# Finding the biaxial strain in the (0001) plane that gives Al2PN (R3m) the wanted strain normal to the plane

For Al2PN (R3m), the strain normal to the plane should come to 0.276 %, within 0.070 %, and the task is to find the biaxial strain in the (0001) plane that does this. Calculations are made with PBE in Quantum ESPRESSO. The setup allows runs at -1.5, -0.75, +0.75 and +1.5 %, with no settings in between or beyond these.

First run: at -1.5 %, the value is 0.779 %.

The value so far is too high. Since a crystal that is stretched in a plane usually gets thinner across it, the next run moves to -0.75 %, which gives 0.325 %. The target of 0.276 % is now met within the tolerance, so the search ends after two runs.